## Workflow record: strain normal to the plane of ZnSiN2 (R-3m) controlled by biaxial strain in the (11-20) plane

Runs with PET-OMat-S in UPET 0.3.1 were made to find the biaxial strain in the (11-20) plane at which ZnSiN2 (R-3m) had a strain normal to the plane of −0.46 %, within 0.09 %. Runs were possible only at the following settings: -2, -1, +1 and +2 %.

Starting at −1 %, the calculated value was 0.49 %.
Because a crystal that is stretched in a plane usually gets thinner across it, a result that was too high indicated which side to search next. The workflow ran +1 % and obtained −0.46 %.
This was within the tolerance of the target, and the search ended after two runs.